**Which share of N replaced by C gives YScGa4N6 (Cm) the wanted distance to the site's neighbours**

I want to know at which share of N replaced by C the distance to the site's neighbours of YScGa4N6 (Cm) reaches 2.1991 Å, within 0.0020 Å. I answer this with PBE calculations in VASP 6.6.1. The available runs cover 0, 5.56, 8.33 and 16.67 % and nothing in between.

At 5.56 % the result is 2.1933 Å. The value is too low. With a single run I cannot tell the direction, so I make a second run at 8.33 %, which gives 2.1993 Å. That is close enough, so no further runs were needed.